Which thickness of a film with (010) faces brings the band gap of Na2SeO4 (Fddd) to 3.39 eV within 0.02 eV? Runs with vdW-DF-cx in SIESTA answer this. Before the calculations, the structures were relaxed with r2SCAN. The available settings are 5.2, 7.8, 10.4 and 12.9 Å. No other settings can be run.

At 12.9 Å, the first run gives 3.25 eV. After a first run at the end of the range that came out too low, only one direction is left. 10.4 Å gives 3.36 eV. That is closer, but not there yet. Going further, to 7.8 Å, gives 3.40 eV. That is close enough to 3.39 eV. The search stops after three runs.